**Finding a crystal with a given lattice parameter b among crystals of space group P2/m**

Below, 13 crystals of space group P2/m are examined one at a time until one has a lattice parameter b within 0.0400 Å of 4.3220 Å. Each lattice parameter b is calculated with vdW-DF-cx in SIESTA.

The mean atomic mass of each candidate is already known and is listed below.

| candidate | mean atomic mass (u) |
|---|---|
| NbPtTe2S2 | 101.22 |
| PtWS4 | 84.53 |
| CaY2Te2Se2 | 90.15 |
| ZrTaTe4 | 130.43 |
| HfTaSe4 | 112.55 |
| VPtTe2S2 | 94.22 |
| TiPtTe2S2 | 93.71 |
| Cu3AuSn4 | 107.81 |
| CaY2Te4 | 104.04 |
| Hf5NbN6 | 89.12 |
| Ta2VMn | 116.94 |
| BiSbTe3 | 142.71 |
| PtWSe4 | 115.80 |

In earlier results for crystals of space group P2/m, the lattice parameter b was mostly larger when the mean atomic mass was higher. The next candidate is chosen with this in mind. For the first candidate, CaY2Te2Se2, the lattice parameter b comes out as 4.2593 Å. Too low. Moving to a higher mean atomic mass, the search takes TiPtTe2S2, at 93.71 u, which returns 3.5133 Å. With TiPtTe2S2 the value moved the wrong way, despite its mean atomic mass. Other factors matter too, and the search goes on. Since the value falls short of the target, ZrTaTe4 was taken next because of its higher mean atomic mass of 130.43 u. The result is 3.8030 Å. Since the value falls short of the target, BiSbTe3 was taken next because of its higher mean atomic mass of 142.71 u. The result is 4.3423 Å. So this is the crystal that was looked for, and no further candidates need to be checked.